**How to tune the volume per atom of SiGe2SnO8 (P2/m) through the biaxial strain in the (001) plane**

We look for the biaxial strain in the (001) plane at which SiGe2SnO8 (P2/m) has a volume per atom of 9.767 Å³. A result within 0.008 Å³ of this counts as a match. All runs use PBEsol in VASP. The settings available to us are limited to -1, -0.5, 0, +0.5 and +1 %, so the search has to stay within these values.

As a starting point we choose 0 %, and the calculation gives 9.687 Å³. At this point the result is too low. Here a basic fact helps us: stretching a crystal usually gives it more volume. Following it, we choose +0.5 % for the next run and obtain 9.729 Å³. A straight line through the last two runs reaches the target at about +0.95 %. The nearest setting available is +1 %, and it gives 9.772 Å³. We have reached 9.767 Å³ within the tolerance, and the search ends here.